The target is a density of 4.3 g/cm³, within 0.2 g/cm³. The candidates are 11 crystals of three elements. Each run uses PBE in VASP on one candidate. The following table gives the mean atomic mass of each candidate, known beforehand.

```
candidate	mean atomic mass (u)
AlB2N3 (I4/mmm)	15
Be3Te2S (P3m1)	52
Zn2BeTe3 (P4mm)	87
Ba2NF (P4/mmm)	77
NbVTe3 (cubic perovskite)	105
GeSb4Se (F-43m)	106
ScIn3Rh (Pm-3m)	98
ZnCdSe2 (Pmc2_1)	84
AuW2N3 (P6/mmm)	101
LiRuPb (P-6m2)	105
Ti3CuBr (P4/mmm)	57
```

Among crystals of three elements, a higher mean atomic mass mostly goes with a higher density. The search uses this to pick candidates. The first candidate is LiRuPb. Its density comes out as 10.4 g/cm³. Too high a value calls for a lower mean atomic mass. The next candidate is Be3Te2S, at 52 u. The result is 4.3 g/cm³. The target of 4.3 g/cm³ is reached within the tolerance. This crystal is the answer, found after two runs.